We search 13 crystals that contain gallium for a maximum zone-centre phonon frequency without LO shift of 742.5 cm⁻¹, within 20.0 cm⁻¹. Candidates are calculated one by one with vdW-DF-C09 in SIESTA. The table below shows the volume per atom of each candidate, as found in earlier calculations.

| candidate | structure | volume per atom (Å³) |
|---|---|---|
| ScGaCu2O4 | P-3m1 | 11.842 |
| NaGaSe2 | R-3m | 21.872 |
| GaBP2 | R3m | 16.026 |
| Ga3AlAs4 | P-43m | 23.377 |
| AlGaSe5 | I-4 | 24.153 |
| AlGa2SbAs2 | P3m1 | 25.515 |
| GaInN2 | P3m1 | 13.759 |
| GaP | zinc blende | 20.725 |
| GaBi | zinc blende | 32.597 |
| GaHgSe2 | R-3m | 21.841 |
| GaInAs2 | P-4m2 | 26.084 |
| SrGa2P2 | P6_3/mmc | 22.310 |
| AlGaIn2Sb4 | Amm2 | 32.224 |

Among crystals that contain gallium, those with a larger volume per atom mostly have a lower maximum zone-centre phonon frequency without LO shift, according to earlier results. The search follows this.

GaP is tried first. Its maximum zone-centre phonon frequency without LO shift is 356.6 cm⁻¹. Since the value is too low, the next candidate has a smaller volume per atom. That is ScGaCu2O4, with 11.842 Å³. Its result is 742.2 cm⁻¹. That matches the target of 742.5 cm⁻¹. The search ends here.